Maximum zone-centre phonon frequency without LO shift of CuSn (NiAs type) as a function of pressure

We look for the pressure at which CuSn (NiAs type) has a maximum zone-centre phonon frequency without LO shift of 209 cm⁻¹. A deviation of up to 2 cm⁻¹ is accepted. Each run is a SevenNet-l3i5 calculation with SevenNet. Only the settings 0, 2, 4 and 6 GPa are available for runs.

The first run, at 0 GPa, gives 199 cm⁻¹. The opening run used one end of the settings. Its value is below what we want. Only the settings on one side can help now. With 4 GPa, the result is 220 cm⁻¹. From a linear estimate, the target lies at about 1.9 GPa. We pick 2 GPa, the nearest available setting, and get 210 cm⁻¹. This value is close enough to the target of 209 cm⁻¹. The search took three runs.

Below is a record of each run. The first row is the first run made.

\begin{tabular}{lr}
\hline
pressure (GPa) & max. phonon at Γ, no LO shift (cm⁻¹) \\
\hline
0 & 199 \\
4 & 220 \\
2 & 210 \\
\hline
\end{tabular}